The question is at which share of Te replaced by S the lattice parameter a of PdTe2 (Pa-3) reaches 5.9530 Å, within 0.0400 Å. I answered it with PBE calculations in Quantum ESPRESSO. We can only run at 0, 12.5, 62.5, 87.5 and 100 %, which means the closest match among those is the best we can report.

At 0 %, the first calculation comes out at 6.7070 Å. Since the first run used an extreme setting and its value was too high, the search can only move one way from there. The next run, with 12.5 %, gave 6.6340 Å.

That moved the right way but not far enough, so the next run is further on, at 87.5 %. It gives 6.0842 Å. That was a step in the right direction but too small. At 100 %, further on, the result is 5.9615 Å. That's within the tolerance, so the search is done.